This search seeks the biaxial strain in the (0001) plane at which the volume per atom of Al2Se3 (R3) equals 25.31 Å³ within 0.04 Å³, computed with r2SCAN in VASP. Calculations are available only at 0, +0.75, +1.5 and +2.25 %.

The run at 0 % returns 25.00 Å³. Because stretching a crystal usually gives it more volume, a value that is too low points to +1.5 %. It gives 25.58 Å³.

The last two results, joined by a straight line, meet the target near +0.80 %. At +0.75 %, the closest available setting, the value is 25.30 Å³. This is within tolerance of the target, and no further runs are needed.